# Selecting from films that contain indium by surface energy

Using SevenNet-l3i5 in SevenNet 0.13.0, we calculate the surface energy of one candidate after another from 12 films that contain indium until one comes within 0.04 J/m² of 0.47 J/m². The following table shows the mean nearest-neighbour distance of the candidates, as found in earlier calculations.

| candidate | crystal structure | film | mean nearest-neighbour distance (Å) |
|---|---|---|---|
| GaInP2(110) | I-42d | 8.0 Å | 2.407 |
| InAg2BS4(100) | I-4 | 13.9 Å | 2.153 |
| ScInO3(0001) | R-3 | 14.3 Å | 2.086 |
| InBiO3(100) | Pnma | 9.1 Å | 2.164 |
| ScInCdO4(11-20) | R3m | 8.7 Å | 2.103 |
| In2Ge2O7(110) | C2/m | 5.3 Å | 1.841 |
| GaInSb2(11-20) | P3m1 | 8.9 Å | 2.713 |
| Sc5InN6(100) | C2/m | 9.6 Å | 2.156 |
| Zr2InC(10-10) | P6_3/mmc | 5.8 Å | 2.430 |
| In3As2P(11-20) | P3m1 | 8.5 Å | 2.621 |
| AlGaInP3(11-20) | P3m1 | 4.0 Å | 2.354 |
| AlInSbP(11-20) | R3m | 6.5 Å | 2.488 |

Within films that contain indium, earlier calculations suggest that a larger mean nearest-neighbour distance usually comes with a lower surface energy. That tendency guides which candidate is tried next. First, ScInCdO4(11-20) is calculated, giving 0.90 J/m². The result is above the target. We therefore move to a larger mean nearest-neighbour distance and take AlGaInP3(11-20) (2.354 Å), which gives 0.56 J/m². From the last two results, a straight line suggests a mean nearest-neighbour distance of about 2.420 Å. The remaining candidate closest to this is Zr2InC(10-10) (2.430 Å), giving 1.51 J/m². This goes against the rule of thumb: Zr2InC(10-10) lies further from the target than before. Mean nearest-neighbour distance is therefore not all that matters, and we carry on. Since the value exceeds the target, the next candidate should have a larger mean nearest-neighbour distance. This is GaInSb2(11-20), at 2.713 Å, which yields 0.30 J/m². Assuming a straight line through the last two results gives an estimated mean nearest-neighbour distance of 2.673 Å. Of the candidates still open, In3As2P(11-20), with 2.621 Å, is closest. It gives 0.46 J/m². The result fits the target, so this is the crystal in question. In all, five runs were made.